## The mean nearest-neighbour distance of HfSe2 (CdI2 type) as the number of layers is varied

The aim was a mean nearest-neighbour distance of 2.6713 Å for HfSe2 (CdI2 type), within 0.0005 Å, by varying the number of layers. Calculations used CHGNet 0.3.0+D3(BJ) in the chgnet package. Only 1, 2, 3 and 4 layers are available as settings for the runs.

The first run, at 2 layers, gives 2.6620 Å. The value is too low, and one run does not show which way to go. A run at 3 layers gives 2.6608 Å. Since the result moved away from the target, we tried 1 layer instead. It gives 2.6710 Å. The target is reached at 1 layer, with 2.6710 Å. In total we made three runs.